I want to know at which pressure the lattice parameter a of CsK2Sb (Heusler) reaches 8.31 Å, within 0.03 Å. I answer this with PBEsol calculations in VASP. The available runs cover 0, 1.5, 3, 4.5 and 6 GPa and nothing in between.

At 0 GPa the result is 8.55 Å. With the value too high, I used what is known from physics: pressure usually shortens the lattice parameters. That pointed me to 3 GPa, and the run gave 8.13 Å. The linear estimate from the last two points is 1.7 GPa. I take 1.5 GPa as the nearest available setting. It gives 8.31 Å. This result meets the target within the tolerance, and three runs were enough.

For reference, here are all the runs from this entry, in the order they were made.

| pressure (GPa) | a (Å) |
|---|---|
| 0 | 8.55 |
| 3 | 8.13 |
| 1.5 | 8.31 |